Among 9 films with (001) faces that contain silicon, we look for one with an electron affinity of 3.76 eV, to within 0.04 eV. Calculations use PBE in GPAW, one candidate per run. The geometries were taken from an earlier relaxation with PBEsol.

For each candidate, the band gap from earlier calculations is listed here.

```
candidate	crystal structure	film	band gap (eV)
NaSi2(001)	P4_132	6.4 Å	0.21
ZnSiO3(001)	C2/m	11.0 Å	2.93
Si3Ge(001)	P2/m	20.1 Å, H-capped	0.65
SiGeO4(001)	P2_1	7.0 Å	3.02
Si5S2O8(001)	–	9 Å, S at the surface	2.93
SiGeSn(001)	C2/m	16.0 Å, H-capped	0.65
Si(001)	diamond	12.2 Å, H-capped	1.16
Si5Se2O8(001)	–	9 Å, Se at the surface	2.42
SiO2(001)	–	9 Å, O at the surface	3.72
```

Among films with (001) faces that contain silicon, a larger band gap has mostly gone with a larger electron affinity in earlier results, and this guides which candidate we try. First up is ZnSiO3(001), which gives 4.65 eV. The last value is too high. A smaller band gap points to Si3Ge(001), at 0.65 eV, which gives 3.59 eV. A straight line through the last two results puts the target at a band gap of about 1.02 eV. Of the remaining candidates, Si(001) comes closest, with 1.16 eV, and gives 3.76 eV. This crystal meets the target, and the search ends after three runs.